At which thickness of a film with (001) faces does the work function of OsSi (P2_13) reach 4.84 eV, within 0.01 eV? PBE calculations in PySCF 2.15.1 are used to find out. Runs are available only at 4.8, 7.2, 9.6 and 12 Å.

At 12 Å, the starting point, the result is 4.75 eV. A run at one limit of the range gave a value that is too low. The search can only move inward from there. Next comes 9.6 Å, with a result of 4.78 eV. The step helped but did not suffice. At 4.8 Å, further along, the result is 4.95 eV. The target falls between 4.8 Å and 9.6 Å. A run at 7.2 Å gives 4.84 eV. This meets the target of 4.84 eV within the allowed deviation. No further runs are needed.